# Selection of crystals with the zinc-blende structure by lattice parameter a

Starting from 12 crystals with the zinc-blende structure, candidates were calculated one by one with SevenNet-l3i5 in SevenNet 0.13.0 to find one with a lattice parameter a of 6.387 Å, within 0.080 Å. The table below gives the known mean atomic mass of each candidate.

```
candidate  mean atomic mass (u)
YSe                        83.9
NiAs                       66.8
BN                         12.4
TaC                        96.5
GaSb                       95.7
InN                        64.4
AlN                        20.5
GePb                      139.9
GaN                        41.9
BeTe                       68.3
SiSn                       73.4
TiC                        29.9
```

In earlier results for crystals with the zinc-blende structure, those with a higher mean atomic mass mostly also had a larger lattice parameter a, and this trend guided the search.

The search began with BeTe, whose lattice parameter a came out as 5.668 Å.

This was too low, so a crystal with a higher mean atomic mass came next: TaC, with a mean atomic mass of 96.5 u. It gave 4.836 Å.

Against expectation from the mean atomic mass, the result for TaC moved away from the target. The search continued with other candidates. To raise the value, a higher mean atomic mass was needed. GePb, with a mean atomic mass of 139.9 u, came next and gave 6.448 Å.

The search ended here, since this crystal was the one being looked for.